**Finding a target formation energy among crystals that contain aluminium**

This section records a search among 9 crystals that contain aluminium for one with a formation energy of -0.9865 eV/atom, within 0.0800 eV/atom. Each candidate was calculated in turn with TPSS in VASP 6.6.1.

Earlier calculations give the mean nearest-neighbour distance of all candidates, as listed below.

| candidate | mean nearest-neighbour distance (Å) |
|---|---|
| Nb3Al (Pm-3n) | 2.66 |
| AlPt (P2_13) | 2.61 |
| V2Al (I4/mmm) | 2.56 |
| AlAsO4 (I-4) | 1.71 |
| Rb2AlAuF6 (Fm-3m) | 2.15 |
| ThAl2Au2 (P4/nmm) | 2.70 |
| AlSb (wurtzite) | 2.69 |
| MnAlCu2 (Heusler) | 2.54 |
| Al3Si (P6_3/mmc) | 2.77 |

I relied on a trend seen in earlier results for crystals that contain aluminium: where the mean nearest-neighbour distance is larger, the formation energy is mostly higher as well.

A first run for Rb2AlAuF6 gives -2.5788 eV/atom. That is too low, so I turned next to a crystal with a larger mean nearest-neighbour distance: ThAl2Au2, whose mean nearest-neighbour distance is 2.70 Å. It gives -0.6952 eV/atom. A straight line through the last two results puts the target at a mean nearest-neighbour distance of about 2.61 Å. Of the remaining candidates, AlPt comes closest (2.61 Å), and it gives -1.0276 eV/atom. I therefore take this crystal as the answer to the search, after three runs in total.